Looking through films with (010) faces that contain phosphorus for a target ionisation energy

Which of 8 films with (010) faces that contain phosphorus has an ionisation energy of 5.11 eV, within 0.02 eV? We calculate the ionisation energy with PBEsol in SIESTA, one candidate at a time.

Earlier calculations give the band gap for every candidate, as shown in the following table.

| candidate | crystal structure | film | band gap (eV) |
|---|---|---|---|
| Al5InP6(010) | Cm | 11.7 Å | 1.12 |
| GaAlP2(010) | Pmc2_1 | 13.3 Å | 1.56 |
| Ga3AsP2(010) | Imm2 | 17.5 Å | 0.84 |
| Al2GaAsP2(010) | Imm2 | 11.7 Å | 0.95 |
| Ga2In3As2P3(010) | Imm2 | 8.2 Å | 0.89 |
| Ga3As2P(010) | Imm2 | 11.8 Å | 0.97 |
| B4PN3(010) | Cm | 5.2 Å | 1.34 |
| AlIn2P3(010) | Imm2 | 6.1 Å | 0.57 |

We can narrow the search with a trend seen in earlier results for films with (010) faces that contain phosphorus: those with a larger band gap mostly also have a higher ionisation energy.

First, we calculate GaAlP2(010). The result is 5.36 eV. Since the result is above the target, we look for a smaller band gap. Al5InP6(010), at 1.12 eV, gives 5.55 eV. For Al5InP6(010), the value moved away from the target, contrary to the rule of thumb. This shows that the band gap does not decide everything, and we continue. Since the result is above the target, we look for a smaller band gap. AlIn2P3(010), at 0.57 eV, gives 5.11 eV. With a result this close to 5.11 eV, this crystal is the answer, found after three runs.